Finding the share of Ge replaced by C that gives Si2Ge2Sn (Cm) a desired volume per atom

For Si2Ge2Sn (Cm), we searched for the share of Ge replaced by C that brings the volume per atom to 20.84 Å³, allowing a deviation of 0.50 Å³, using r2SCAN as implemented in VASP 6.6.1. Runs are available at 0, 25, 50, 75 and 100 % and at no other settings.

Beginning at 75 %, we find 16.40 Å³.

The result is below the target, but from one run the direction to take is unclear. A run at 100 % gives 14.39 Å³.

Following a straight line through the two most recent runs, we expect the target around 20 %. At 25 %, the nearest available setting, we obtain 21.17 Å³.

That result lies within the tolerance, and no further runs were needed. The search took three runs in total.